# Pressure needed for the target minimum direct gap of SnS2 (CdI2 type)

At which pressure does the minimum direct gap of SnS2 (CdI2 type) come to 1.464 eV, within 0.001 eV? We answer this with PBE+D3(BJ) calculations in ABINIT. The available settings are limited to 0, 1.5, 3, 4.5 and 6 GPa.

We start at 0 GPa and obtain 1.655 eV.
Since the first run, at an extreme setting, came out too high, settings on only one side are left. Next: 3 GPa, giving 1.488 eV.
Still short of the target after a step in the right direction. The next run, at 4.5 GPa, gives 1.467 eV.
The last step went the right way but not far enough, so the next run is at 6 GPa, further on. It gives 1.464 eV.
The result meets the target of 1.464 eV within tolerance, and the search is complete.